Among 8 sheets that contain tin, we look for one with an electron affinity of 5.120 eV, within 0.010 eV. Each candidate is calculated in turn with HSE03 in VASP 6.6.1. Before these calculations, the crystal structures had been relaxed with PBE+D3(BJ).

The table lists the band gap of every candidate, taken from earlier calculations.

\begin{tabular}{lrr}
\hline
candidate & form & band gap (eV) \\
\hline
GeSnSe2S2 & 2 layers & 0.73 \\
ZnSn2O3 & 2 layers & 2.16 \\
SnSeS & single layer & 1.44 \\
SnPbI6 & single layer & 1.25 \\
SnS2 & 2 layers & 2.14 \\
GeSn3Se8 & single layer & 0.87 \\
SnSe2 & single layer & 1.23 \\
Hf2TiSnS8 & single layer & 1.29 \\
\hline
\end{tabular}

Among sheets that contain tin, a larger band gap has mostly gone with a smaller electron affinity in earlier results, and the search uses this. We begin with SnS2. Its electron affinity comes out as 5.052 eV. To raise the result, we choose SnSeS, whose band gap of 1.44 eV is smaller. The calculation gives 5.115 eV. With a value this close to the target of 5.120 eV, this crystal is the answer, found after two runs.